The question was which of 9 crystals that contain tantalum had a mean nearest-neighbour distance of 2.749 Å, within 0.020 Å. We calculated the mean nearest-neighbour distance one candidate at a time, with LDA in VASP. For each candidate, the mean atomic mass was known in advance. The table gives it.

| candidate | structure | mean atomic mass (u) |
|---|---|---|
| TaNbV2O8 | C2/m | 42.0 |
| LiTa2AgO6 | R3 | 57.3 |
| Ta2MoC3 | C2/m | 82.3 |
| TaMo | CsCl type | 138.4 |
| TaPbS2 | P-6m2 | 113.1 |
| TaCu2BrN2 | P-6m2 | 69.3 |
| TiTaO4 | P-4m2 | 48.8 |
| ScTaPb2O6 | P4/mmm | 73.6 |
| TaNiGe | P6_3mc | 104.1 |

Among crystals that contain tantalum, a higher mean atomic mass had mostly gone with a larger mean nearest-neighbour distance in earlier results. We used this to choose.

The search began with TaNbV2O8, which gave 1.955 Å. Below the target. A crystal with a higher mean atomic mass was needed. We took TaPbS2 (113.1 u), which gave 2.557 Å. The linear estimate gave a mean atomic mass of about 135.8 u. TaMo, at 138.4 u, was the nearest candidate left. Its result was 2.753 Å. This was the one. It met the target of 2.749 Å, and the search ended after three runs.